Matching a required maximum zone-centre phonon frequency without LO shift within crystals that contain scandium

Among 12 crystals that contain scandium, which one has a maximum zone-centre phonon frequency without LO shift of 330.8 cm⁻¹ to within 20.0 cm⁻¹? I find out by calculating candidates one by one with MACE-MPA-0, in MACE 0.3.16. The following table collects the bulk moduli of the candidates, taken from earlier calculations.

```
candidate      structure  bulk modulus (GPa)
YScP2             P4/mmm                95.1
ScIn6BN8           P-42m               120.1
ScGaO3              C2/c               110.7
Sc2Hf3C4O            R3m               204.9
ScAl2InSe6            R3                60.6
ScAlIn2N4            R3m               189.8
ScPdSn      half-Heusler                77.2
Y2ScAg3O6           C2/m                98.9
ScAlIn2O6             Cm               120.1
MgScSe2I           I-4m2                37.5
ScInO2          P6_3/mmc               123.1
Sc3Zn2InO8          R-3m               149.5
```

I choose candidates with the help of earlier results for crystals that contain scandium: in these, the bulk modulus and the maximum zone-centre phonon frequency without LO shift mostly rise together, so a higher bulk modulus points to a higher maximum zone-centre phonon frequency without LO shift. I start with ScIn6BN8 and obtain 696.1 cm⁻¹. Since the result lies above the target, I choose a candidate with a lower bulk modulus. It is MgScSe2I (37.5 GPa), and the result is 276.7 cm⁻¹. The linear estimate through the last two points is a bulk modulus of 48.2 GPa. The nearest candidate still open is ScAl2InSe6, with 60.6 GPa. The result is 266.0 cm⁻¹. This goes against the rule: ScAl2InSe6 lies further from the target than before. So bulk modulus alone does not settle the matter, and I continue. Since the result lies below the target, I choose a candidate with a higher bulk modulus. It is ScPdSn (77.2 GPa), and the result is 175.4 cm⁻¹. Contrary to the rule of thumb, ScPdSn lands further from the target. The bulk modulus evidently does not decide everything, and the search goes on. Since the result lies below the target, I choose a candidate with a higher bulk modulus. It is ScGaO3 (110.7 GPa), and the result is 742.4 cm⁻¹. Drawing a straight line through the two latest results, I expect the target at a bulk modulus of roughly 86.4 GPa. Among those left, YScP2, at 95.1 GPa, is nearest, and I obtain 324.6 cm⁻¹. The search is complete after six runs, since this is the crystal sought.